### Finding the biaxial strain in the (001) plane at which Fe5Co2 (Fmmm) reaches a given in-plane stress

We want to find the biaxial strain in the (001) plane that brings the in-plane stress of Fe5Co2 (Fmmm) to 7.1 GPa, with a tolerance of 0.8 GPa, using PBE calculations in the unnamed code. In this exercise the calculations can be carried out only at the settings -2.4, -1.2, +1.2 and +2.4 %, so the answer must be chosen from among these values.

We begin at -2.4 % and obtain -9.7 GPa. At this stage the value is too low. It is known that more stretching needs more tensile stress, and so the setting -1.2 % should bring the value closer to the target. The run gives -4.4 GPa. A linear estimate from the last two points puts the target at roughly +1.4 %, so the next run is at +1.2 %, the nearest setting we can use. It yields 3.7 GPa. A straight line through the last two runs reaches the target at about +2.2 %. The nearest available setting is +2.4 %, and it gives 6.9 GPa. This falls within the tolerance, and with it the search ends after four runs in all.